**The biaxial strain in the (11-20) plane at which LaCeCu2Sn2 (P-3m1) reaches a given mean nearest-neighbour distance**

At which biaxial strain in the (11-20) plane does the mean nearest-neighbour distance of LaCeCu2Sn2 (P-3m1) reach 2.8686 Å, within 0.0008 Å? Calculations with PBE in GPAW answer this. For this question the available settings are -1.5, 0, +1.5 and +3 %, and the answer must be drawn from among them.

The first run, at 0 %, gives 2.8663 Å. It helps here to recall that stretching a crystal usually moves its atoms apart. The value obtained so far is too low, so the next run uses +3 %, on the side this indicates, and yields 2.8714 Å. By a linear estimate from the two latest runs the target lies at about +1.4 %, so the next run is made at +1.5 %, the nearest setting available. It gives 2.8683 Å. This is close enough to the target, and no further run is needed.